## Selecting one of the single layers that contain fluorine by band gap

Among 9 single layers that contain fluorine, one is sought whose band gap equals 4.16 eV to within 0.10 eV. Calculations with PBEsol in the unnamed code are made for a single candidate at a time.

Earlier calculations give the following values of mean nearest-neighbour distance for the candidates.

| candidate | mean nearest-neighbour distance (Å) |
|---|---|
| BaIF | 2.9346 |
| CrOF | 1.9462 |
| BaSr3I4F4 | 2.7982 |
| BaSrI2F2 | 2.8242 |
| Ba3SrI4F4 | 2.8553 |
| Ge4NClF4 | 1.9688 |
| SrIF | 2.7814 |
| MnFeF4 | 2.0822 |
| MnSb2F12 | 1.9224 |

In earlier work on single layers that contain fluorine, those with a larger mean nearest-neighbour distance were mostly found to have a larger band gap. Candidates are picked with this in mind.

First to be calculated is MnFeF4, with a band gap of 0.00 eV. The result lies below the target. The next choice, BaIF, has a larger mean nearest-neighbour distance of 2.9346 Å and gives 4.20 eV. The result is within tolerance of the target, which identifies this as the crystal sought.